The question was at which biaxial strain in its plane the minimum direct gap of AlGaIn4Te3Se3 (single layer) reached 1.49 eV, within 0.03 eV. It was answered with PBE calculations in VASP 6.6.1. The calculations used structures previously relaxed with r2SCAN. Runs were available for -1.5, -0.75, 0, +0.75 and +1.5 %, and only for these.

At -0.75 %, the starting point, the result was 1.74 eV.

The first value exceeded the target, and a second run at -1.5 % was needed to find the direction. It gave 1.86 eV.

A linear estimate from the last two runs put the target at about +0.81 %. The run was made at +0.75 %, the closest setting available, and gave 1.47 eV.

Since this met the target within the tolerance, the search was complete after three runs.